Progress on matching a set band gap among crystals that contain gallium

We set out to find which of 13 crystals that contain gallium has a band gap of 0.304 eV, within 0.030 eV, calculating the band gap with PBE in Quantum ESPRESSO for one candidate at a time.

Previous calculations provide the formation energy for all candidates, which are summarised in the table that follows.

| candidate | formation energy (eV/atom) |
|---|---|
| Ga3In2As5 (R3m) | −0.2781 |
| Sc2AlGaN4 (R3m) | −1.2151 |
| GaSb (wurtzite) | −0.1522 |
| Ga8As7P (Pm) | −0.3542 |
| Sc4GaIn (P-6m2) | −0.4165 |
| AlGa3Sb2As2 (Pmm2) | −0.2395 |
| ScGa3Cu4O8 (P-3m1) | −1.5505 |
| GaIn3P4 (P-43m) | −0.2661 |
| AlGaInAsP2 (Pmm2) | −0.3915 |
| Ga2InAs2P (Imm2) | −0.3196 |
| Ga4In3As7 (R3m) | −0.2722 |
| Sc4AlGaN6 (Pmmm) | −1.4035 |
| Ga2InSbN4 (P-42m) | 0.1622 |

Among crystals that contain gallium, a higher formation energy has generally gone together with a smaller band gap in earlier results, so the search was steered accordingly.

1. The search opened with GaSb, which gave 0.000 eV.
2. The result was too low. We therefore chose a candidate with a lower formation energy, AlGaInAsP2 with −0.3915 eV/atom, and obtained 1.032 eV.
3. Drawing a straight line through the two most recent results points to a formation energy of roughly −0.2227 eV/atom. Among the candidates left, AlGa3Sb2As2 lies closest, at −0.2395 eV/atom, and its calculation returned 0.000 eV.
4. A straight line through the last two results puts the target at a formation energy of about −0.2843 eV/atom. Of the remaining candidates, Ga3In2As5 comes nearest with −0.2781 eV/atom, and it gave 0.000 eV.
5. That was lower than wanted, so the search continued with Ga8As7P, which has a lower formation energy at −0.3542 eV/atom. Its result was 0.299 eV.

The search therefore stopped with this crystal as the one being looked for.